# Tuning the in-plane stress of AlIn3Sb3N (Pmm2) by biaxial strain in the (001) plane

To find the biaxial strain in the (001) plane at which AlIn3Sb3N (Pmm2) had an in-plane stress of −0.63 GPa, within 0.06 GPa, a series of PBE+D3(BJ) calculations was run in CP2K. The calculations were restricted to the settings -1, -0.5, +0.5 and +1 %, and no other values were accessible.

Starting at +1 %, the first result was 0.62 GPa. At this stage the result was too high. It is known that more stretching needs more tensile stress, so the search moved to +0.5 %. There the value was 0.31 GPa. A linear estimate from the last two runs put the target at about −1.02 %, so the next run was made at the nearest available setting, −1 %. It gave −0.63 GPa. That value was close enough to −0.63 GPa, and no further runs were made. In total the search took three runs.

For reference, the runs were gathered in the following table in chronological order.

<table>
<tr><th>strain (%)</th><th>in-plane stress (GPa)</th></tr>
<tr><td>1</td><td>0.62</td></tr>
<tr><td>0.5</td><td>0.31</td></tr>
<tr><td>−1</td><td>−0.63</td></tr>
</table>